Finding the biaxial strain in the (110) plane at which La3Al2FeO9 (P4/mmm) reaches a target density

The question addressed here is which biaxial strain in the (110) plane brings the density of La3Al2FeO9 (P4/mmm) to 6.46 g/cm³, to within 0.01 g/cm³, and it is answered by a series of SevenNet-0 calculations with SevenNet 0.13.0. Only the settings -1, 0, +1 and +2 % are admissible in the runs, which means that the search proceeds over these values alone.

We begin at -1 %, where the calculation yields 6.55 g/cm³. As the current result is too high and stretching a crystal usually lowers its density, the search continues on the side this indicates, with +1 %. That run gives 6.38 g/cm³. A straight line through the last two runs reaches the target at about +0.1 %. The nearest available setting is 0 %, and there the calculation gives 6.46 g/cm³. Since this falls inside the tolerance, the search ends, after three runs in total.